Matching a target volume per atom within crystals of space group Pnnm

The task is to find, among 11 crystals of space group Pnnm, one with a volume per atom of 24.3 Å³ ± 0.5 Å³. The candidates are calculated one after another with LDA in SIESTA.

The search is guided by the mean atomic mass, which is known for all candidates:

| candidate | mean atomic mass (u) |
|---|---|
| NiAs2 | 70 |
| CrGeTe2 | 95 |
| FeS2 | 40 |
| Co2C | 43 |
| FeSe2 | 71 |
| RuAs2 | 84 |
| MgCl2 | 32 |
| ZnCl2 | 45 |
| InSe | 97 |
| LiSbTe2 | 96 |
| LiAgS2 | 45 |

Among crystals of space group Pnnm, earlier results show a common trend: the higher the mean atomic mass, the larger the volume per atom, in most cases. This trend directs the search.

1. The search begins with ZnCl2, and the result is 19.3 Å³.
2. A candidate with a higher mean atomic mass should bring the value up. The next one is NiAs2, whose mean atomic mass is 70 u, and it gives 15.8 Å³.
3. The rule of thumb fails for NiAs2, whose result moved away from the target. The mean atomic mass is a guide, not a complete description, and further candidates are needed. A candidate with a higher mean atomic mass should bring the value up. The next one is InSe, whose mean atomic mass is 97 u, and it gives 24.9 Å³.
4. From a linear estimate, the target corresponds to a mean atomic mass of roughly 95 u. We therefore calculate CrGeTe2, whose mean atomic mass of 95 u is nearest to this, and obtain 24.1 Å³.

With a result this close to 24.3 Å³, this crystal is the one looked for, and the search is complete.